A target minimum direct gap of 7.7 eV, with a tolerance of 0.1 eV, is set for MgO (rock salt). The required biaxial strain in the (111) plane is located by calculations with G0W0@PBE in VASP. All structures had previously been relaxed using PBEsol. Runs are possible only at the following settings: -3.6, -2.4, -1.2 and 0 %.

A value of 7.2 eV results from the initial run at 0 %. The first run was made at one end of the available settings, and its value was too low. Only settings on one side remain, so -2.4 % was run next. It gave 7.5 eV. By linear estimate, the target should be reached at about -4.0 %. The next run is therefore made at -3.6 %, which gives 7.7 eV. With this, 7.7 eV is reached within the tolerance, and no further setting is tried.